Looking through crystals that contain rhodium for a given mean nearest-neighbour distance

We look for a mean nearest-neighbour distance of 2.72 Å, to within 0.02 Å, among 13 crystals that contain rhodium, calculating the candidates one by one with LDA in VASP. Each candidate comes with a known mean atomic mass, as listed below.

```
candidate,structure,mean atomic mass (u)
RhIrWMo,Pmmm,143.7
TaCoRhRu,Pmmm,111.0
In3Rh2,P-3m1,110.1
Al2RhRu,P4/mmm,64.5
FeRh,Cmmm,79.4
HfRhGe,P-62m,118.0
Rh2WMo,P4/mmm,121.4
Al3NiRhRu,P4mm,57.3
CoRh2O4,spinel,47.0
RhSn,P2_13,110.8
Al2RhIr,P3m1,87.3
RhRu3N,Pm-3m,84.0
Rh3Ir,P-6m2,125.2
```

Within crystals that contain rhodium, earlier results show the mean atomic masses and mean nearest-neighbour distances mostly rising together, with a higher mean atomic mass usually meaning a larger mean nearest-neighbour distance. This is what guides our choice. Starting with Rh3Ir, we get 2.66 Å. Too low, so we move to a higher mean atomic mass and try RhIrWMo (143.7 u). Its result is 2.72 Å. So this is the crystal in question, and no further candidates need to be checked.